## Which of the crystals that contain thulium has the wanted volume per atom

So here's the problem: of 13 crystals that contain thulium, which one has a volume per atom of 15.6 Å³, to within 0.6 Å³? We'll compute the volume per atom one candidate at a time, with PBE in VASP.

Here's the mean atomic mass of each candidate, known before we start.

| candidate | structure | mean atomic mass (u) |
|---|---|---|
| Tm3Al2Ni6 | Im-3m | 83.0 |
| TbTmNiSb2 | P6_3mc | 126.0 |
| Tm9Mn4C | Cmcm | 125.2 |
| Nd9Tm3Fe2Bi4 | Pm | 152.9 |
| Tm4InNi2Ge4 | C2/m | 108.9 |
| Tm4CrSi | P4/mcc | 126.0 |
| TmCoB4 | Pbam | 45.2 |
| TmCr6Sb6 | Cmcm | 93.2 |
| Tm12Mn5Sb | Immm | 134.6 |
| Tm4Ga16Ni3 | P4/mmm | 85.5 |
| Tm2FeGe3 | Pnma | 101.9 |
| TmMnB3C | Pbam | 44.7 |
| Tm2Ga6FeBi2 | P4/mmm | 111.8 |

We can lean on what is known for crystals that contain thulium. There, those with a higher mean atomic mass have mostly shown a larger volume per atom, and this guides the choice.

The first candidate is Tm4CrSi, which gives 24.5 Å³. Since that's too high, we look for a lower mean atomic mass. For Tm3Al2Ni6 the mean atomic mass is 83.0 u, and the result is 15.7 Å³. That is within the tolerance, so this crystal is the one we were looking for, found after two runs.